Dependence of the mean nearest-neighbour distance of GeSn (R3m) on share of Ge replaced by Si

Calculations with GFN1-xTB in tblite are used to find the share of Ge replaced by Si at which GeSn (R3m) has a mean nearest-neighbour distance of 2.540 Å, within 0.003 Å. Calculations can be carried out at 0, 40, 60, 80 and 100 % and at no other settings.

A value of 2.572 Å results from the initial run at 60 %. The value exceeds the target. Since the direction is not known from a single run, a second run is made at 80 %, giving 2.557 Å.

The direction of the last step was correct, though not sufficient. At 100 %, further along, 2.538 Å is obtained. This is within the tolerance, and the search ends after three runs. Interpolation between the runs places exactly 2.540 Å at about 97.9 %.

The table below lists every run described above, in the order performed.

| share replaced (%) | mean nearest-neighbour distance (Å) |
|---|---|
| 60 | 2.572 |
| 80 | 2.557 |
| 100 | 2.538 |